For MgHgTe2 (I-42d), the pressure is sought at which the density equals 5.905 g/cm³, with a tolerance of 0.020 g/cm³. The values are obtained from calculations with r2SCAN in the unnamed code. Results can be obtained at 0, 1, 2 and 3 GPa, and at no other settings.

A first calculation is carried out at 0 GPa and returns 5.760 g/cm³. The result so far is too low. The relation that pressure raises the density determines the side on which the search continues, and the calculation at 1 GPa yields 5.902 g/cm³. This value lies within the tolerance, and the search concludes.